The aim was to find the share of Al replaced by Ga at which the density of AlCdBiTe (R3m) reached 5.665 g/cm³, within 0.020 g/cm³. This was determined by calculations with SevenNet-l3i5 in SevenNet. The runs were restricted to the following settings: 0, 33.3, 66.7 and 100 %.

Starting at 100 %, the calculation returned 6.155 g/cm³. The value from the first run was too high, and that run had already used a setting at the limit of the range. This left settings on one side only. The run with 66.7 % gave 5.985 g/cm³.

A straight line through the last two runs reached the target at about 4 %. The nearest available setting, 0 %, gave 5.657 g/cm³. This met the tolerance, and the search stopped after three runs.